Setting the band gap of Al3SbAs2 (P3m1) by biaxial strain in the (11-20) plane

Task: find the biaxial strain in the (11-20) plane at which the band gap of Al3SbAs2 (P3m1) reaches 0.58 eV, within 0.04 eV. Calculations use PBEsol in SIESTA. Runs are possible at -4.5, -3, -1.5 and 0 % only.

Start at -4.5 %. Result: 0.00 eV. Too low on the first run, which used an end setting. The remaining settings all lie on one side. Next: -3 %. Result: 0.30 eV. The last two points, joined by a straight line, hit the target near -1.6 %. Next run: -1.5 %. Result: 0.56 eV. The result is close enough to 0.58 eV. The search ends here, after three runs.